Which biaxial strain in the (010) plane brings the density of GaIn2N3 (Cm) to 6.798 g/cm³, within 0.006 g/cm³? PET-MAD-S 1.6 calculations in UPET 0.3.1 are made at several settings to find out. Runs are available only at -1.5, -1, -0.5 and 0 %.

A first calculation at -0.5 % yields 6.755 g/cm³. It is known that stretching a crystal usually lowers its density. The value so far being too low, -1 % was chosen next and gave 6.794 g/cm³. This lies within the tolerance of the target, so the search ends.